# Finding the share of Al replaced by Ga at which Al5Cu3 (Pmm2) reaches a given lattice parameter a

At what share of Al replaced by Ga does the lattice parameter a of Al5Cu3 (Pmm2) reach 3.7618 Å, to within 0.0005 Å? We answer this with calculations using PET-MAD-S 1.6 in UPET. We are restricted to the settings 0, 5, 10 and 20 %, and no other runs can be performed.

A first calculation at 5 % yields 3.7645 Å. The value is above the target. Since one run alone does not show the direction, we try 0 % next and obtain 3.7615 Å.

This falls within the tolerance, and with it the search ends after two runs in all. Interpolation between the calculated points puts the setting for exactly 3.7618 Å at roughly 0.50 %.